At what biaxial strain in the (001) plane does AlGaIn2As4 (Pm) have a density of 4.827 g/cm³, to within 0.008 g/cm³? I find out with calculations in SevenNet, using SevenNet-0. I can only run calculations at the following settings: -1, 0, +1 and +2 %.

At 0 % the result is 4.878 g/cm³.

With the value too high at this point, I use the fact that stretching a crystal usually lowers its density. Accordingly I run +2 % next, which gives 4.769 g/cm³.

A straight line through the last two runs reaches the target at about +0.9 %. The nearest setting available is +1 %, which gives 4.824 g/cm³.

With this value inside the tolerance, the search is complete after three runs.

I list all runs described above in the order in which I made them.

```
strain (%),density (g/cm³)
0,4.878
2,4.769
1,4.824
```